At which strain along [001] under uniaxial stress does the Fermi velocity of ScCrH2 (Pmmm) reach 3.28 ×10⁵ m/s, within 0.01 ×10⁵ m/s? Calculations with PBE in Quantum ESPRESSO 7.5 answer this. A relaxation with PBEsol preceded these calculations and fixed the structures. Calculations are available only at the following settings: -1, 0, +1 and +2 %.

The first run, at -1 %, gives 3.35 ×10⁵ m/s. Starting at an extreme setting gave a value above the target. The remaining candidates therefore all lie on one side, and +1 % is tried next. The result is 3.22 ×10⁵ m/s.

The linear estimate from the last two runs is about +0.1 %. We take 0 %, the nearest setting available, and obtain 3.28 ×10⁵ m/s. Here the result meets the tolerance, and the search ends.